Finding the wanted band gap among crystals of space group C2

The task is to find, among 11 crystals of space group C2, a crystal with a band gap of 1.02 eV, to within 0.10 eV. Each candidate is calculated separately with PBEsol in Quantum ESPRESSO.

The table below lists the formation energy of each candidate from earlier calculations.

| candidate | formation energy (eV/atom) |
|---|---|
| Si3Pb3N8 | 0.00 |
| Na2TaNbO6 | -2.59 |
| VZnAs | -0.10 |
| HfSi3Ge2N8 | -0.82 |
| TiWO5 | -2.56 |
| In4N3F3 | -0.93 |
| Ga4N3F3 | -1.20 |
| In5As2P3 | -0.20 |
| B5As2P3 | -0.27 |
| Al4N3F3 | -1.99 |
| Al2GaIn2Sb5 | -0.10 |

Earlier results for crystals of space group C2 show that those with a higher formation energy mostly have a smaller band gap. This guides the choice of the next candidate.

Starting with In5As2P3, we get 0.15 eV. We need a higher value and therefore a lower formation energy. The next candidate, HfSi3Ge2N8 (-0.82 eV/atom), yields 1.92 eV. A straight line through the last two results puts the target at a formation energy of about -0.50 eV/atom. Of those left, B5As2P3 comes nearest (-0.27 eV/atom), and it gives 1.08 eV. With this result the target of 1.02 eV is met, and the search among the crystals is complete.